Which of the crystals that contain boron has the wanted formation energy

Target: a formation energy of 0.3859 eV/atom, within 0.0500 eV/atom. The candidates are 10 crystals that contain boron. We run rev-vdW-DF2 calculations in Quantum ESPRESSO 7.5, one crystal after another. We already have volumes per atom for all candidates from earlier calculations. They are listed below.

| candidate | volume per atom (Å³) |
|---|---|
| B3PN2 (Cm) | 9.686 |
| YAlB2N4 (P3m1) | 9.404 |
| AlBN2 (P-3m1) | 12.425 |
| Ga3B3AsN5 (P3m1) | 10.159 |
| AlB2As3 (Fmm2) | 21.868 |
| AlB3As2N2 (Pmm2) | 13.716 |
| B6PN5 (P-62m) | 10.050 |
| BAs (P6_3/mmc) | 18.352 |
| GaBAsN (P-6m2) | 16.256 |
| ScBN2 (R3m) | 9.963 |

For crystals that contain boron, earlier results link volume per atom and formation energy. A larger volume per atom usually means a higher formation energy. The choice follows that link. For Ga3B3AsN5, the first candidate, we get -0.4542 eV/atom. Below target. The next choice is BAs, with a larger volume per atom of 18.352 Å³. Its result is 0.4200 eV/atom. This crystal meets the target of 0.3859 eV/atom within the tolerance. We stop here, after two runs.